Out of 15 crystals of space group P4/mmm that contain bromine, the search looks for one with an effective hole mass of 0.85 mₑ ± 0.05 mₑ. Each candidate is calculated in turn with r2SCAN in GPAW. For reference, the band gaps of the candidates, taken from earlier calculations, are as follows.

| candidate | band gap (eV) |
|---|---|
| CsCaIBr2 | 4.796 |
| SrCa2AsBr3 | 1.733 |
| CsPbI2Br | 1.687 |
| CsCdIBr2 | 0.878 |
| Li2PdBr4 | 0.839 |
| Sr2CaAsBr3 | 1.821 |
| CsPbBrCl2 | 2.066 |
| SrMgBr4 | 2.678 |
| CsSnIBrCl | 0.381 |
| K2IBr | 4.731 |
| CsSnIBr2 | 0.448 |
| CsPbBr2Cl | 2.035 |
| CsGeIBr2 | 0.541 |
| CsPbIBr2 | 1.731 |
| Na2BrF | 5.396 |

In earlier results for crystals of space group P4/mmm that contain bromine, the effective hole mass was mostly larger when the band gap was larger. This tendency is used to select among the candidates.

Sr2CaAsBr3 is taken first. Its effective hole mass comes out as 0.41 mₑ. Too low, so the search moves to a larger band gap. SrMgBr4, with 2.678 eV, gives 0.82 mₑ. This value lies within the tolerance, which identifies the crystal sought. The search stops after two runs.